### Selection of a crystal from films that contain gallium by its minimum direct gap

Which of 12 films that contain gallium has a minimum direct gap of 2.7 eV, within 0.1 eV? This was determined by calculating the minimum direct gap of one candidate at a time in Quantum ESPRESSO 7.5 with PBE.

From earlier calculations, mean nearest-neighbour distance is available for every candidate and is given in the table below.

```
candidate        crystal structure    film  mean nearest-neighbour distance (Å)
ScGaO3(100)                   C2/m  19.0 Å                                 1.91
GaCuS2(11-20)                 P3m1   5.7 Å                                 2.25
BaGaCuP2(100)                I-4m2   7.9 Å                                 2.52
Ga3In2P5(010)                   Cm   4.0 Å                                 2.36
Ga5AsP4(010)                    Cm   7.9 Å                                 2.37
GaInAsP(010)                Pmc2_1   7.2 Å                                 2.50
ScAlGaN3(11-20)               P3m1   6.1 Å                                 1.93
GaN(10-10)                wurtzite  13.9 Å                                 1.92
AlGaSbAs(11-20)               P3m1  10.6 Å                                 2.54
AlGaO3(0001)                   R-3   4.5 Å                                 1.82
YAlGaN3(100)                  P2_1  10.2 Å                                 1.94
GaP(110)               zinc blende   3.9 Å                                 2.31
```

Since earlier results for films that contain gallium show that a smaller minimum direct gap is mostly found together with a larger mean nearest-neighbour distance, the candidates were chosen accordingly.

AlGaSbAs(11-20) was calculated first and gives 0.9 eV. As the result is below the target, ScAlGaN3(11-20) was chosen next for its smaller mean nearest-neighbour distance (1.93 Å). This gives 0.8 eV. The rule of thumb fails for ScAlGaN3(11-20), whose result is further from the target. This shows that mean nearest-neighbour distance is not the whole story, and the search continues. To bring the result up, AlGaO3(0001) was tried, having a smaller mean nearest-neighbour distance of 1.82 Å. It gives 2.7 eV. The result lies within tolerance, so this is the crystal being searched for.